We look among 11 crystals of space group P-4m2 for one whose minimum direct gap equals 1.8 eV to within 0.1 eV. Each candidate in turn receives an HSE06 calculation in VASP. All structures enter these calculations after a prior relaxation with PBEsol.

The table below gives the known mean atomic mass of each candidate.

| candidate | mean atomic mass (u) |
|---|---|
| TaAlO4 | 45 |
| LaNbO4 | 49 |
| Al2AsP | 40 |
| Mg2SeS | 40 |
| ZrTiO4 | 34 |
| HgCdSe2 | 118 |
| HfSnN2F2 | 61 |
| HgPbSe2 | 141 |
| In3AgSb2Te2 | 119 |
| Hf3SnO8 | 65 |
| AlIn5Sb6 | 111 |

The choice of the next candidate follows a trend seen in earlier results for crystals of space group P-4m2: a higher mean atomic mass mostly comes with a smaller minimum direct gap.

The search starts with In3AgSb2Te2. Its minimum direct gap is 0.5 eV. Too low a value calls for a lower mean atomic mass. With 65 u, Hf3SnO8 fits, and its calculation yields 4.2 eV. A linear estimate from the last two results places the target near a mean atomic mass of 100 u. We take AlIn5Sb6, the closest of those left at 111 u, and obtain 0.7 eV. This search does not reach its target of 1.8 eV. After three runs, the results and the guiding rule confine the mean atomic mass of the wanted crystal to values between 65 u and 111 u, a range that no untried candidate occupies. The value nearest to it is 0.7 eV, obtained for AlIn5Sb6.